A crystal with a set mean nearest-neighbour distance among crystals that contain tungsten

Search among 11 crystals that contain tungsten for a mean nearest-neighbour distance of 2.38 Å within 0.01 Å, calculating one candidate at a time with PBE+D3(BJ) in VASP 6.6.1. Mean atomic mass is known for all candidates and listed here:

```
candidate   structure  mean atomic mass (u)
Ti3WSe5S3          Pm                  68.2
TaWSe4          P-6m2                 113.4
Nb2W2TeSe7         Pm                 102.8
HfW2MoS8        P-6m2                  74.9
VW3S8            Pmm2                  71.6
Ta3WSe5S3          Pm                 101.5
PtWTeS3          P3m1                 100.5
WMoSe3S        Pmn2_1                  91.5
VWS4            P-6m2                  60.5
W3MoSe7S         P3m1                 102.7
W2MoSe3S3          Cm                  88.5
```

For crystals that contain tungsten, earlier results link a higher mean atomic mass mostly to a larger mean nearest-neighbour distance, which guides the next choice.

W2MoSe3S3 first: 2.45 Å.

This is too high, so a crystal with a lower mean atomic mass is taken next: Ti3WSe5S3, whose mean atomic mass is 68.2 u. It gives 2.46 Å.

Contrary to the guide, Ti3WSe5S3 is further off. Mean atomic mass alone does not set the result. Continuing. To bring the result down, VWS4 was tried, having a lower mean atomic mass of 60.5 u. It gives 2.37 Å.

This crystal meets the target of 2.38 Å within tolerance. Search ends.